The task is to find the pressure that brings the density of WPF (P-6m2) to 9.50 g/cm³ within 0.02 g/cm³. I use LDA in SIESTA 5.4.2 for each run. The settings available to me are 0, 1, 2 and 3 GPa, and nothing in between.

My first calculation is at 0 GPa, and the result is 9.18 g/cm³.

1 GPa is the next setting I try, because the value is too low and pressure raises the density. It yields 9.31 g/cm³.

I draw a straight line through the last two results. It meets the target near 2.5 GPa, so I run at 2 GPa, the closest setting, and get 9.46 g/cm³.

Still not far enough. I move on to 3 GPa and obtain 9.56 g/cm³.

No setting meets the tolerance. 2 GPa and 3 GPa are neighbours and bracket the target of 9.50 g/cm³, yet both miss it. I take 2 GPa as the closest, with 9.46 g/cm³, and note that linear interpolation puts the target at about 2.4 GPa.